# Target volume per atom of Sr2ZrHfO6 (Pmm2): scan over pressure

We searched for the pressure that brought the volume per atom of Sr2ZrHfO6 (Pmm2) to 13.50 Å³, within 0.04 Å³, using PBEsol calculations in VASP. Calculations were possible only at 0, 3, 6, 9 and 12 GPa, so the search was restricted to these settings.

The search began with a run at 9 GPa and a result of 13.29 Å³. The next setting followed from physics: pressure lowers the volume per atom. As the value was too low, we ran 3 GPa, which gave 13.72 Å³. From the last two runs, a linear estimate placed the target near 6.1 GPa. We used the closest available setting, 6 GPa, and obtained 13.50 Å³. This met the requirement, and no further runs were made.